Calculations with PBEsol, run in GPAW, are used to find the pressure that brings the minimum direct gap of Si7Ge3 (Imm2) to 0.24 eV, allowing 0.01 eV either way. Only certain settings are open to the calculations here, namely 0, 2, 4 and 6 GPa.

A first calculation at 2 GPa comes out at 0.29 eV.

So far the value is too high, and with a single run there is no telling which direction helps. At 4 GPa, the second run gives 0.25 eV. Close enough to the target of 0.24 eV, that result ends the search.